Search among crystals that contain calcium for a target effective electron mass

The question is which of 14 crystals that contain calcium has an effective electron mass of 0.648 mₑ, within 0.030 mₑ. The effective electron mass is calculated for one candidate at a time with PBE+D3(BJ) in CP2K. For reference, minimum direct gap is listed below for all candidates, taken from calculations made earlier.

| candidate | minimum direct gap (eV) |
|---|---|
| CaCdF4 (P4/nmm) | 2.87 |
| SrCaH4 (Pmn2_1) | 3.89 |
| CaMg2Bi2 (P-3m1) | 0.60 |
| BaCaMgTeO6 (F-43m) | 1.72 |
| Ca2NF (P-3m1) | 1.67 |
| SrCa3Zn2N4 (Amm2) | 0.85 |
| CaSn2PbO6 (Pmm2) | 1.80 |
| SrCaPI (Pmm2) | 1.13 |
| CsCaH3 (cubic perovskite) | 3.17 |
| CaZnAsI (Pmm2) | 1.59 |
| CaH2O2 (P-3m1) | 4.25 |
| BaCaH4 (Pmn2_1) | 3.18 |
| CaMg2Cl6 (C2/m) | 5.09 |
| CaHgCl4 (P-4m2) | 1.73 |

For crystals that contain calcium, earlier results indicate that the effective electron mass is mostly larger when the minimum direct gap is larger. This trend was applied when selecting candidates. The first candidate is CaSn2PbO6, for which 0.246 mₑ is obtained. Too low a value is found, so the search moves to a larger minimum direct gap. For BaCaH4, with 3.18 eV, 1.027 mₑ is obtained. The linear estimate from the last two results is a minimum direct gap of about 2.51 eV. The remaining candidate nearest to that is CaCdF4, at 2.87 eV, and it gave 0.628 mₑ. This crystal is therefore the one that was sought, and the search ends after three runs.